**The biaxial strain in the (001) plane at which Sb4Te3S3 (C2/m) reaches a desired in-plane stress**

At which biaxial strain in the (001) plane does the in-plane stress of Sb4Te3S3 (C2/m) reach −0.5 GPa, within 0.1 GPa? Calculations with PET-OMat-S+D3(BJ) in UPET answer this. Only the settings -2, -1, +1 and +2 % are available for calculation.

A first calculation at +2 % yields 1.0 GPa. So far the result is too high, and physics points the way: more stretching needs more tensile stress. The search therefore tries −1 % and obtains −0.5 GPa. That is within the tolerance, so the search stops here.